Search for the biaxial strain in the (110) plane that gives CdCu2GeSe4 (I-42m) the wanted strain normal to the plane

Using VASP with r2SCAN, a series of runs for CdCu2GeSe4 (I-42m) was made to locate the biaxial strain in the (110) plane that gives a strain normal to the plane of 0.58 % to within 0.10 %. At -1.5, -0.75, +0.75 and +1.5 %, and at no other setting, runs could be performed.

Starting at +1.5 %, the calculation yields -1.21 %. The value obtained so far is too low. Since a crystal that is stretched in a plane usually gets thinner across it, the next run uses +0.75 %, which gives -0.62 %. A straight line through the last two runs reaches the target at about -0.78 %. The nearest available setting is -0.75 %, which gives 0.62 %. This meets the target: at -0.75 % the value is 0.62 %, after three runs in total.

For reference, the runs discussed above are summarized below in chronological order.

| strain (%) | normal strain (%) |
|---|---|
| 1.5 | -1.21 |
| 0.75 | -0.62 |
| -0.75 | 0.62 |